## Looking through crystals of three elements for a wanted net spin moment per atom

Candidates: 8 crystals of three elements. Wanted: a net spin moment per atom of 0.28 μB, allowing 0.04 μB. Each is calculated in turn with revPBE in VASP. Mean nearest-neighbour distance for each candidate, from earlier calculations:

```
candidate     structure  mean nearest-neighbour distance (Å)
NiMoSi     half-Heusler                               2.4358
VBe3O4            Pm-3m                               1.9713
PdMoSi     half-Heusler                               2.5744
GaFe2Au          P4/mmm                               2.6641
VFeC               P3m1                               1.9651
Mg3VO4            Pm-3m                               2.1503
CoMoSi     half-Heusler                               2.4097
TiCo2Mo         Heusler                               2.6098
```

In earlier results for crystals of three elements, a larger net spin moment per atom was mostly found together with a larger mean nearest-neighbour distance. This steers the choice. For Mg3VO4, taken first, the calculated net spin moment per atom is 0.00 μB. The value is too low, so the next pick has a larger mean nearest-neighbour distance. CoMoSi, with 2.4097 Å, gives 0.26 μB. This is the crystal sought (target 0.28 μB). Search stopped after two runs.